### Crystals that contain magnesium: which one has the wanted band gap

Which of 11 crystals that contain magnesium has a band gap of 2.51 eV, within 0.20 eV? Candidates are calculated one at a time with HSE06@PBE using GPAW 26.7.0. The structures used here come from an earlier relaxation with PBEsol. The table below gives the known mean atomic mass of every candidate.

| candidate | structure | mean atomic mass (u) |
|---|---|---|
| Mg2TeSe | Cm | 63.8 |
| CaMgGe2O6 | R-3 | 30.6 |
| Mg2Ge5SnO8 | Pm | 41.2 |
| MgZn5Te6 | R3 | 93.1 |
| Mg2Zn3BeTe6 | P3m1 | 84.9 |
| MgZnF4 | Cmmm | 27.6 |
| MgO | Pm-3n | 20.2 |
| KNaMgF4 | I4mm | 23.2 |
| Mg3ZnO4 | Pm | 25.3 |
| MgGe3O4 | P2_1/m | 38.3 |
| MgHgSi2O6 | R3 | 37.7 |

The choice of candidate relies on earlier results for crystals that contain magnesium. In those results, the band gap is mostly smaller where the mean atomic mass is higher. The search starts with MgZnF4. The result is 7.48 eV. The value exceeds the target. The search moves to a higher mean atomic mass. Mg2Zn3BeTe6 has 84.9 u and gives 2.42 eV. The result is within the tolerance of the target. This crystal is the answer, found after two runs.